Which of 14 crystals that contain aluminium has a band gap of 1.98 eV, within 0.10 eV? I worked through them one at a time with PBE calculations in VASP.

Here is the volume per atom for each candidate, taken from earlier calculations:

| candidate | structure | volume per atom (Å³) |
|---|---|---|
| Sc4AlInN6 | C2/m | 11.301 |
| Y3Al3InSbN8 | Pm | 14.308 |
| Sc2Al2Sn | P4/mbm | 20.897 |
| ScAlN2 | Pmmn | 10.064 |
| HfAl2PbO6 | R32 | 10.725 |
| AlIn3N4 | P3m1 | 14.681 |
| HfAl2GeO6 | P4/mmm | 9.935 |
| AlGaInSb3 | P-4m2 | 32.178 |
| TiAlCoPt | Pmmm | 14.081 |
| TaAl2Ru3 | P4/mmm | 14.438 |
| LaScAl2O6 | R32 | 10.518 |
| Al4GaInN6 | P3m1 | 11.664 |
| Al2CoCu2 | R3m | 13.155 |
| Zn3Al5Au4 | P-42m | 18.714 |

In earlier results for crystals that contain aluminium, the ones with a larger volume per atom mostly had a smaller band gap, which is what I used here. For Zn3Al5Au4, my first candidate, the band gap is 0.00 eV. That is too low. The next candidate has a smaller volume per atom. It is ScAlN2, at 10.064 Å³, and it gives 0.88 eV. To bring the value up, HfAl2GeO6 is chosen for its smaller volume per atom (9.935 Å³). Result: 2.04 eV. So this is the crystal I was looking for.